The aim was a density of 3.79 g/cm³ for Al3SbAsP (P3m1), to within 0.01 g/cm³, by adjusting the biaxial strain in the (0001) plane. The calculations used r2SCAN in GPAW. Runs are possible at -4.5, -3, -1.5 and 0 % and at no other settings.

At 0 %, the calculation gives 3.54 g/cm³. At this point the result is too low. It is known that stretching a crystal usually lowers its density, so the search moves to -3 %. This gives 3.71 g/cm³.

Drawing a straight line through the two most recent points puts the target near -4.4 %, so the next run is at -4.5 %, the closest setting available, and it yields 3.79 g/cm³. This meets the target within the tolerance. The search is complete after three runs.